Objective: a mean nearest-neighbour distance of 2.4628 Å ± 0.0008 Å for Ti3WSi4 (Pm), reached by adjusting the strain along [100] under uniaxial stress. Method: PBEsol, run in VASP. Runs can only be made at the following settings: -1, -0.5, 0, +0.5 and +1 %.

The first run, at 0 %, gives 2.4565 Å.

Status: the value is too low. It is known that stretching a crystal usually moves its atoms apart. Setting +0.5 % lies on the side this indicates, and its result is 2.4600 Å.

The last two runs, joined by a straight line, point to roughly +0.90 %. Run at +1 %: 2.4633 Å.

This agrees with the target within tolerance, which ends the search.